Locating a crystal with a set electron affinity among films that contain oxygen

Of 9 films that contain oxygen, which reaches an electron affinity of 4.6 eV, within 0.1 eV? Calculations with LAK in VASP answer this, one candidate at a time. Geometries come from a prior relaxation with r2SCAN. Earlier calculations provide the band gap listed below for each candidate.

| candidate | crystal structure | film | band gap (eV) |
|---|---|---|---|
| MgGeO3(001) | Pnma | 5.0 Å | 2.90 |
| MgHf2O5(001) | Cmcm | 10.4 Å | 3.95 |
| PbSO3(010) | P2_1/m | 10.8 Å | 3.47 |
| InHO2(100) | Pmn2_1 | 10.0 Å | 2.23 |
| TaAlO4(110) | I4_1md | 6.9 Å | 4.06 |
| NbInO4(001) | P2/c | 10.3 Å | 3.23 |
| Ag2O(111) | Pn-3m | 10.9 Å | 0.66 |
| AlAgO2(010) | Pna2_1 | 3.4 Å | 1.94 |
| NaNO2(010) | Imm2 | 13.6 Å | 2.34 |

Earlier results for films that contain oxygen show that a larger band gap mostly goes with a smaller electron affinity. This guides the choice of candidates.

1. The first candidate is MgHf2O5(001), with an electron affinity of 1.8 eV.
2. The value falls short of the target, so the next candidate has a smaller band gap. Ag2O(111), at 0.66 eV, gives 4.5 eV.

This is within the tolerance, and the search stops at this crystal after two runs.